Which of these 11 crystals that contain hafnium reaches a formation energy of -0.5415 eV/atom (within 0.0500 eV/atom)? We check one candidate after another with PBE+D3(BJ) calculations in VASP 6.6.1. Here is the mean nearest-neighbour distance of each candidate, taken from earlier calculations.

| candidate | structure | mean nearest-neighbour distance (Å) |
|---|---|---|
| HfSnSe4 | C2/m | 2.69 |
| ZrHfSe3S | P3m1 | 2.63 |
| ZrHfCl8 | P2 | 2.39 |
| ZrHfTi2S8 | P3m1 | 2.48 |
| Hf2VSnSe8 | P-3m1 | 2.64 |
| ZrHfBr3Cl3 | P31m | 2.58 |
| HfTaTe4 | P2/m | 2.81 |
| Hf2Sn2Te5S3 | Pm | 2.69 |
| HfPt3Se8 | C2/m | 2.54 |
| Hf2TeSe3 | Cm | 2.69 |
| HfSeS | P2/m | 2.58 |

The choice is guided by a trend seen in earlier results for crystals that contain hafnium: the ones with a larger mean nearest-neighbour distance mostly have a higher formation energy. The first candidate is ZrHfSe3S, and its formation energy comes out as -1.4209 eV/atom. That is too low. The next candidate, HfSnSe4, has a larger mean nearest-neighbour distance (2.69 Å) and gives -0.7971 eV/atom. To bring the value up, we choose a crystal with a larger mean nearest-neighbour distance, namely HfTaTe4 (2.81 Å). The result is -0.5485 eV/atom. This crystal meets the target of -0.5415 eV/atom within the tolerance, and the search ends.